For ZrTiO4 (P2/c), the mean nearest-neighbour distance depends on biaxial strain in the (010) plane. Which value gives 1.903 Å, within 0.001 Å? r2SCAN calculations in VASP decide. We may pick from -3, -2, -1 and 0 %. No other setting can be run.

At −1 %, the first run gives 1.920 Å.
We know that stretching a crystal usually moves its atoms apart. The current value is too high. This points to −3 % as the next setting. The result is 1.903 Å.
Close enough. The target of 1.903 Å is reached, and the search ends after two runs.